The question is which of 11 crystals that contain fluorine has a band gap of 7.4 eV, within 0.3 eV. The band gap is calculated for one candidate at a time with HSE06 in VASP.

From earlier calculations, the volume per atom of each candidate is already known:

| candidate | structure | volume per atom (Å³) |
|---|---|---|
| Li2HfF6 | P-31m | 11.00 |
| KCdF3 | cubic perovskite | 17.36 |
| BaSnF6 | R-3m | 15.44 |
| NaCdF3 | cubic perovskite | 16.94 |
| CaPbF4 | P4/mmm | 15.59 |
| RbCdF3 | cubic perovskite | 17.71 |
| Sc2In2P3F3 | C2 | 20.52 |
| CaHF | P4_222 | 13.53 |
| Cs3TeF | Pm-3m | 40.49 |
| BaSiF6 | R-3m | 13.28 |
| BaGeF6 | R-3m | 14.07 |

In earlier results for crystals that contain fluorine, those with a larger volume per atom have mostly had a smaller band gap, and this guides the choice here.

Starting with Li2HfF6, the calculation gives 10.0 eV.

That is too high, so the next candidate should have a volume per atom that is larger: KCdF3, with 17.36 Å³. It gives 5.1 eV.

The last two results, joined by a straight line, suggest a volume per atom of about 14.37 Å³. That makes BaGeF6 the next choice, with 14.07 Å³, and it returns 8.5 eV.

A straight line through the last two results puts the target at a volume per atom of about 15.13 Å³. Of the remaining candidates, BaSnF6 comes closest at 15.44 Å³, and it gives 7.5 eV.

This is the crystal we were looking for, so the search stops here.